### Finding the biaxial strain in the (0001) plane at which VMoN2 (P-6m2) reaches a target density

The aim here is to find the biaxial strain in the (0001) plane at which the density of VMoN2 (P-6m2) equals 8.088 g/cm³ to within 0.009 g/cm³. The calculations use PET-OMAD-S as implemented in UPET. Calculations are available only at -1.5, -1, -0.5 and 0 %.

At 0 %, the starting point, the value is 7.972 g/cm³.

It is known that stretching a crystal usually lowers its density. Given a result that is too low, the search continued with −1 %, which gave 8.087 g/cm³.

The result is close enough to 8.088 g/cm³ to lie within the tolerance, so the search stops here.